Calculations with LAK in VASP 6.6.1 are used to find, among 9 crystals that contain tin, a crystal with a maximum zone-centre phonon frequency without LO shift of 875 cm⁻¹, within 30 cm⁻¹. The candidates are treated one at a time.

Previous calculations have established the volume per atom of each candidate. The table below presents these values.

| candidate | structure | volume per atom (Å³) |
|---|---|---|
| SnSiO4 | F-43m | 22.380 |
| SnC7 | P-43m | 8.286 |
| SiGeSn2 | P3m1 | 29.421 |
| MgSnN2 | P3m1 | 14.218 |
| SnO2 | rutile | 12.329 |
| SnC | zinc blende | 16.583 |
| Mg2Sn | antifluorite | 26.597 |
| SnPbO3 | cubic perovskite | 13.766 |
| SnO2 | P4_2/nmc | 11.747 |

In selecting candidates, use is made of the observation, based on earlier results for crystals that contain tin, that a larger volume per atom is mostly associated with a lower maximum zone-centre phonon frequency without LO shift.

The calculation for SnPbO3, taken first, gives 662 cm⁻¹. This value is too low, so a crystal with a smaller volume per atom is considered next: SnC7, whose volume per atom is 8.286 Å³. It gives 1196 cm⁻¹. The straight line defined by the last two results reaches the target at a volume per atom of approximately 11.580 Å³. The next calculation is therefore made for SnO2 (P4_2/nmc), whose volume per atom of 11.747 Å³ is closest, and gives 741 cm⁻¹. After three runs, the search ends without a match. The results so far, read together with the rule that guided the search, place the wanted crystal at a volume per atom between 8.286 Å³ and 11.747 Å³. However, none of the remaining candidates falls within this interval. The closest result was that of SnO2 (P4_2/nmc), at 741 cm⁻¹, against a target of 875 cm⁻¹.